# Identification of a crystal of prescribed density among crystals of space group R3m

Among 10 crystals of space group R3m, the one with a density of 9.37 g/cm³, within 0.20 g/cm³, was sought. The density was calculated for one candidate at a time with LDA in SIESTA. Each candidate's mean atomic mass, known beforehand, is shown below.

\begin{tabular}{lr}
\hline
candidate & mean atomic mass (u) \\
\hline
ZnCd3Te3Se & 108.0 \\
AuBiNCl & 113.9 \\
ZnSiN2 & 30.4 \\
Ga3SbTe6 & 109.7 \\
GePb2C2 & 102.2 \\
TaGe2Sb & 112.0 \\
PbZrO3 & 69.3 \\
MgSiN2 & 20.1 \\
NiS & 45.4 \\
Si3GePb2C4 & 61.9 \\
\hline
\end{tabular}

In the search, use was made of the tendency, seen in earlier results for crystals of space group R3m, of a higher mean atomic mass to go mostly with a higher density. The calculation for Si3GePb2C4, taken first, gave 6.84 g/cm³. As the value fell short of the target, GePb2C2, whose mean atomic mass is higher at 102.2 u, was calculated next and gave 9.34 g/cm³. Since the result corresponds to the target of 9.37 g/cm³, this crystal was taken as the one sought.